Among 9 crystals of space group P4_2/mnm that contain fluorine, I looked for one with a lattice parameter a of 4.81 Å, within 0.01 Å, calculating one at a time with PBEsol in VASP 6.6.1. Here are the known values of the mean atomic mass for all the candidates.

| candidate | mean atomic mass (u) |
|---|---|
| PdF2 | 48.14 |
| MgF2 | 20.77 |
| Li2CrF6 | 19.98 |
| Li2AgF6 | 26.19 |
| Li2VF6 | 19.87 |
| Li2PtF6 | 35.88 |
| Li2MoF6 | 24.87 |
| CoF2 | 32.31 |
| ZnF2 | 34.46 |

Earlier results for crystals of space group P4_2/mnm that contain fluorine show that those with a higher mean atomic mass mostly have a larger lattice parameter a as well, so I used that to guide the choice.

1. Li2VF6 came first and gave 4.59 Å.
2. Since the result was too low, I moved to a crystal with a higher mean atomic mass, PdF2 (48.14 u), and got 4.81 Å.

That matches the target of 4.81 Å, so the search among the crystals ended here after two runs.